Looking through films with (0001) faces for a crystal with a given work function

Using GPAW with PBEsol, we go through 12 films with (0001) faces, one at a time, to find a work function of 4.518 eV within 0.050 eV.

Earlier calculations give the mean nearest-neighbour distance of each candidate, listed below.

| candidate | crystal structure | film | mean nearest-neighbour distance (Å) |
|---|---|---|---|
| Cu(0001) | hcp | 4.1 Å | 2.514 |
| NbSi2(0001) | P6_422 | 4.4 Å | 2.565 |
| Mo3Sn(0001) | P6_3/mmc | 7.0 Å | 2.643 |
| Cd(0001) | hcp | 15.9 Å | 2.994 |
| NiSi2(0001) | CdI2 type | 10.6 Å | 2.373 |
| WMoSi4(0001) | – | 9 Å, Mo at the surface | 2.484 |
| Zr3Al(0001) | – | 10 Å, Zr at the surface | 2.962 |
| Ta5Ge6As4(0001) | – | 11 Å, As at the surface | 2.636 |
| Fe3Ru2(0001) | – | 10 Å, Ru at the surface | 2.407 |
| Pd2Pt(0001) | P-3m1 | 6.7 Å | 2.746 |
| CdPb(0001) | – | 12 Å, Cd at the surface | 3.329 |
| Ga3Pt2(0001) | P-3m1 | 15.6 Å | 2.559 |

Earlier results for films with (0001) faces show that those with a larger mean nearest-neighbour distance mostly have a smaller work function. We use this to guide the choice.

We start with CdPb(0001), whose work function comes out as 3.824 eV.

Too low. We move to Cd(0001), whose mean nearest-neighbour distance is smaller at 2.994 Å, and get 4.028 eV.

We need to go up, so we try a smaller mean nearest-neighbour distance: Pd2Pt(0001) at 2.746 Å, which gives 5.374 eV.

A straight line through the last two results puts the target at a mean nearest-neighbour distance of about 2.904 Å. Of the crystals left, Zr3Al(0001) comes nearest, at 2.962 Å, and gives 4.094 eV.

After four runs, the search ends without a match. Judging by the results so far and the rule that guided the search, the crystal we want should have a mean nearest-neighbour distance between 2.746 Å and 2.962 Å, but none of the untried candidates falls in that range. The closest result came from Zr3Al(0001), at 4.094 eV.